**Finding the biaxial strain in the (001) plane at which Mo4Te7S (Cm) reaches a wanted in-plane stress**

For Mo4Te7S (Cm), we ask which biaxial strain in the (001) plane gives an in-plane stress of 2.371 GPa, with a tolerance of 0.300 GPa, and answer it with rev-vdW-DF2 runs in VASP 6.6.1. Runs can be performed at -3, -1.5, +1.5 and +3 %, but not at any intermediate setting.

We start at -1.5 %, which gives -1.577 GPa.

The result so far is too low. Since more stretching needs more tensile stress, we move to +3 %, which gives 2.218 GPa. This matches the target of 2.371 GPa within the tolerance, so the search ends.